## Finding a crystal with the wanted band gap among crystals that contain indium

This page follows a search among 9 crystals that contain indium for a band gap of 0.79 eV, within 0.09 eV. Each candidate gets its own HSE06 calculation in VASP. We relax the crystal structures with PBE before these calculations.

The known mean atomic mass of every candidate appears in the following table.

```
candidate	structure	mean atomic mass (u)
ScInSi2O7	C2	29.8
GaInSb2	P3m1	107.0
Sc3InN4	Cmmm	38.2
GaIn5N6	P3m1	60.7
LaIn2BO6	R32	47.5
AlIn6Sb7	R3	112.0
Ga2InBiAs2	P3m1	102.2
In5As2P3	I-4m2	81.7
Y2InN3	P-3m1	55.8
```

We choose candidates using a trend from earlier results for crystals that contain indium: where the mean atomic mass is higher, the band gap is mostly smaller. First comes AlIn6Sb7, with a result of 0.35 eV. The result is too low. Next comes Ga2InBiAs2, whose mean atomic mass is lower at 102.2 u, and it yields 0.00 eV. The result for Ga2InBiAs2 runs against the rule of thumb, so other factors besides the mean atomic mass play a part. Since the value is too low, we try In5As2P3, which has a lower mean atomic mass (81.7 u). It gives 0.74 eV. This crystal meets the target of 0.79 eV, so the search ends after three runs.